The task is to find the shear strain between [010] and [001] at which WMoO6 (Amm2) has a band gap of 1.50 eV, to within 0.01 eV. The answer is sought through PBE calculations in GPAW 26.7.0. The available runs are limited to the settings 0, +1.12, +2.25 and +3.38 %.

A first run at 0 % gives 1.55 eV. At the extreme setting used first, the value was too high. This leaves only the settings on one side to be tried. The run at +1.12 % gives 1.50 eV. This falls within the tolerance of the target, so the search ends.